**A search among crystals that contain caesium for a given volume per atom**

A volume per atom of 22.3 Å³, within 0.6 Å³, is sought among 10 crystals that contain caesium, calculating the candidates one by one with LDA in VASP 6.6.1.

The candidates and their known mean atomic mass are these:

<table>
<tr><th>candidate</th><th>structure</th><th>mean atomic mass (u)</th></tr>
<tr><td>Cs3BiF6</td><td>Fm-3m</td><td>72.17</td></tr>
<tr><td>Cs2GeCl</td><td>P4/mmm</td><td>93.47</td></tr>
<tr><td>Cs2AgSbBr6</td><td>Fm-3m</td><td>97.49</td></tr>
<tr><td>CsLiMoO4</td><td>F-43m</td><td>42.83</td></tr>
<tr><td>CsGeBr3</td><td>cubic perovskite</td><td>89.05</td></tr>
<tr><td>CsO2</td><td>Cmmm</td><td>54.97</td></tr>
<tr><td>CsCaF3</td><td>cubic perovskite</td><td>46.00</td></tr>
<tr><td>CsH</td><td>CsCl type</td><td>66.96</td></tr>
<tr><td>CsCl</td><td>CsCl type</td><td>84.18</td></tr>
<tr><td>Cs3Hg</td><td>Cu3Au type</td><td>149.83</td></tr>
</table>

For crystals that contain caesium, earlier results show that a higher mean atomic mass mostly goes with a larger volume per atom, and this guides the choice.

1. For Cs2AgSbBr6, the first candidate, the volume per atom comes out as 32.4 Å³.
2. Since the result is too high, CsH is taken next, with its lower mean atomic mass of 66.96 u. It gives 24.3 Å³.
3. A straight line through the last two results puts the target at a mean atomic mass of about 59.42 u. Of the crystals left, CsO2 comes nearest, at 54.97 u, and gives 17.9 Å³.

The results so far, together with the rule that guided the search, place the mean atomic mass of the wanted crystal between 54.97 u and 66.96 u, yet no untried candidate falls in that interval. The closest result, 24.3 Å³, belongs to CsH, and the search ends here after three runs.